At which biaxial strain in the (001) plane does Li2O (antifluorite) reach a minimum direct gap of 5.34 eV, within 0.02 eV? We settle this with PBEsol calculations done in VASP. The available settings are -3, -2, -1 and 0 %, and any answer must come from this list.

A first run at -2 % yields 5.58 eV.

This is too high. A single run says nothing about which way the value moves, so we tried -1 % as well and got 5.45 eV.

Drawing a straight line through the last two results puts the target at roughly -0.2 %. The next run was therefore at 0 %, the nearest available setting, and gives 5.33 eV.

The value is within the tolerance, and we stopped the search at this point, after three runs in total.

For reference, all of these runs are collected in the following table in the order they were carried out.

| strain (%) | minimum direct gap (eV) |
|---|---|
| -2 | 5.58 |
| -1 | 5.45 |
| 0 | 5.33 |